At which pressure does the mean nearest-neighbour distance of TiC (rock salt) come to 2.158 Å, within 0.002 Å? We answer this with PET-OMat-S calculations in UPET 0.3.1. We can run the calculation at 0, 4, 8 and 12 GPa, and at no other setting.

A run at 8 GPa comes first. It returns 2.147 Å. The value so far is too low. We know that pressure usually brings the atoms closer together. The next setting is therefore 0 GPa. It gives 2.169 Å. A straight line through the last two runs reaches the target at about 4.0 GPa. The nearest available setting is 4 GPa. It gives 2.157 Å. This is close enough. The search is complete after three runs.